## Crystals that contain cerium: which one has the wanted volume per atom

The question is which of 10 crystals that contain cerium has a volume per atom of 25.4 Å³, within 0.5 Å³. The volume per atom is calculated with PBE in GPAW 26.7.0, one candidate at a time. The mean atomic masses of all candidates are known in advance. They are shown below.

| candidate | mean atomic mass (u) |
|---|---|
| CeTi2Ga2Sb (P4mm) | 82.84 |
| Li8CeO6 (R-3) | 19.44 |
| CeAlNi4 (Cmmm) | 66.98 |
| CeSeO (half-Heusler) | 78.36 |
| CeZr3 (Cu3Au type) | 103.45 |
| CeCo2Si2 (I4/mmm) | 62.83 |
| CePt2Si2 (P4/nmm) | 117.29 |
| LaCeTa2Se2 (P4mm) | 133.15 |
| CeSO (half-Heusler) | 62.73 |
| Ce2ZrO6 (P-3m1) | 51.94 |

Candidates are chosen with one trend in mind. In earlier results for crystals that contain cerium, those with a higher mean atomic mass mostly show a larger volume per atom.

Candidate one is CeAlNi4. Its calculated volume per atom is 14.4 Å³. This lies below the target. Next is LaCeTa2Se2, whose mean atomic mass is higher, at 133.15 u. Its result is 26.1 Å³. A straight line through the last two results puts the target at a mean atomic mass of about 129.19 u. Of the crystals left, CePt2Si2 comes nearest, with 117.29 u. It gives 17.9 Å³. The search ends here without a match. Based on the results so far and the rule that guided the search, the wanted crystal should have a mean atomic mass between 117.29 u and 133.15 u. None of the untried candidates falls in that range. The closest result was that of LaCeTa2Se2, at 26.1 Å³.